### Which of the crystals of space group Pmm2 has the target effective hole mass?

Among 12 crystals of space group Pmm2, we want one whose effective hole mass comes to 1.018 mₑ, within 0.070 mₑ. Calculations run one candidate at a time with mBJ in VASP. Before these calculations, all structures were relaxed with r2SCAN. From earlier calculations, the minimum direct gap is already known for every candidate:

```
candidate,minimum direct gap (eV)
ZrSnPb2O6,3.8
CaZr2PbO6,4.4
Sc3Al2GaN6,1.9
MgCdSeS,2.9
Zn4Te2SeS,2.2
ZrSn2Pb3O9,3.1
ZrSiGe2O6,3.3
Ta2O5,4.0
BeCdSeS,2.7
TaAlPb2O6,2.4
TaPb2BiO6,2.7
In3AsP2,1.1
```

Earlier results for crystals of space group Pmm2 show that those with a larger minimum direct gap mostly have a larger effective hole mass, which helps choose where to look next.

We start with MgCdSeS, which gives an effective hole mass of 0.642 mₑ.

That is too low, so a crystal with a larger minimum direct gap is next: ZrSiGe2O6, whose minimum direct gap is 3.3 eV. It gives 0.713 mₑ.

Below the target. ZrSnPb2O6 has a larger minimum direct gap, 3.8 eV, and gives 1.058 mₑ.

With that, the crystal we were after is found, after three runs.